# Which of the crystals that contain arsenic reaches the wanted minimum direct gap

The aim is to find, among 11 crystals that contain arsenic, a crystal whose minimum direct gap is 2.21 eV to within 0.05 eV. The minimum direct gap was computed with PBE0 in PySCF 2.15.1, one candidate at a time. The crystal structures used here had been relaxed beforehand with PBE.

For all candidates, the mean atomic mass is already known. The values are given in the following table.

| candidate | structure | mean atomic mass (u) |
|---|---|---|
| GaAlAs2 | P3m1 | 61.6 |
| GaAlAs2 | P-4m2 | 61.6 |
| Al2SbAs | P3m1 | 62.7 |
| Al4SbAs2P | Amm2 | 51.3 |
| AlIn2SbAs2 | I-4m2 | 88.0 |
| AlInSbAs | R3m | 84.6 |
| InAs | zinc blende | 94.9 |
| BAs | zinc blende | 42.9 |
| GaInAsP | P3m1 | 72.6 |
| CaCd2As2 | P-3m1 | 82.9 |
| Al2In2Sb2AsP | Pmm2 | 79.1 |

Earlier results for crystals that contain arsenic show that those with a higher mean atomic mass mostly have a smaller minimum direct gap. We use this to guide the choice of candidates. The search begins with InAs. Its minimum direct gap is 0.52 eV. Too low a value calls for a lower mean atomic mass. The next candidate is Al2SbAs, at 62.7 u, and it gives 1.46 eV. This is below the target, so we turned to Al4SbAs2P, whose mean atomic mass of 51.3 u is lower. Its result is 2.17 eV. This crystal satisfies the target of 2.21 eV, which ends the search.